Which of 16 crystals that contain beryllium has a volume per atom of 8.50 Å³, within 0.90 Å³? The volume per atom is calculated with PBE in VASP, one candidate at a time. The mean atomic mass of each candidate is already known and listed below.

```
candidate                 mean atomic mass (u)
BeH2 (Amm2)                               3.68
BeSn2C2 (P-3m1)                          54.09
Sr2BeTe3 (P3m1)                          94.51
Zn2BeS2O (I4/mmm)                        36.65
Na4BeHg2 (P3m1)                          71.74
BeSe3 (P6/mmm)                           61.48
NaBe2 (cubic Laves)                      13.67
ZnBe4Se (P4/mmm)                         30.07
BePtBr6 (Fm-3m)                          85.44
Be3CdSe4 (I4/mmm)                        56.92
CsBe3Ag (Pm-3m)                          53.56
BeHF3 (cubic perovskite)                 13.40
Be2CdTe3 (P3m1)                          85.54
NaBe2 (P4/nmm)                           13.67
VBe3 (Cu3Au type)                        19.49
BeCd3O4 (P-43m)                          51.28
```

For crystals that contain beryllium, earlier results indicate that a higher mean atomic mass mostly goes with a larger volume per atom. The search uses this relation. First, NaBe2 (P4/nmm) is calculated, with a volume per atom of 20.65 Å³. The result is above the target. The next candidate should have a lower mean atomic mass, and BeH2 (mean atomic mass 3.68 u) gives 8.99 Å³. Its result lies within the tolerance, so this is the crystal that was looked for.